So, for SnF4 (C2/c), we're looking for the pressure where the lattice parameter b comes out at 4.872 Å, within 0.003 Å. Each run is an HSE06+D3 calculation in VASP. Before guessing, remember that the setting can only be 0, 1, 2, 3 and 4 GPa, because those are the runs we are able to do.

At 2 GPa, the first calculation comes out at 4.882 Å.

We are too high at this point. The physics helps here: pressure usually shortens the lattice parameters. So we move to 3 GPa, and that gives 4.870 Å.

Close enough to 4.872 Å, and the search ends after two runs.

If we interpolate between the runs, we'd hit exactly 4.872 Å at roughly 2.83 GPa.